The search covers 15 crystals that contain bismuth. Goal: a refractive index of 1.84, within 0.03. Each candidate is run separately with r2SCAN in the unnamed code.

Below, the minimum direct gap of each candidate, taken from earlier calculations.

```
candidate          minimum direct gap (eV)
TaNbBi2O8 (P2)                       2.707
RbBiF6 (R-3)                         3.950
SrBi2O6 (P-31m)                      2.015
AgBiO2 (P6_3/mmc)                    1.957
Sr2ScBiO6 (R-3)                      2.715
BiO2 (C2/c)                          1.746
SrBiSbO6 (P312)                      2.484
B3BiO6 (C2)                          4.964
LiBiO3 (R-3)                         1.949
Bi2SO2 (Pnnm)                        1.646
NaZr2BiO6 (R3)                       3.733
BaBiAsO6 (P312)                      2.301
BiBrO (Pnma)                         3.307
AlBiO3 (R3c)                         3.529
SrBiAsO6 (P312)                      2.339
```

Among crystals that contain bismuth, those with a larger minimum direct gap mostly have a lower refractive index, according to earlier results. The choice follows that.

The first candidate is SrBiAsO6. Its refractive index comes out as 1.95.

Too high. A crystal with a larger minimum direct gap comes next: Sr2ScBiO6, at 2.715 eV. It gives 2.10.

Against the tendency, Sr2ScBiO6 landed further from the target. Clearly minimum direct gap alone does not decide. To bring the value down, the next candidate has a larger minimum direct gap: BiBrO (3.307 eV). It returns 2.40.

Minimum direct gap pointed one way, but the result for BiBrO went the other. The rule of thumb has limits. To bring the value down, the next candidate has a larger minimum direct gap: B3BiO6 (4.964 eV). It returns 1.82.

With this result, the crystal sought is identified.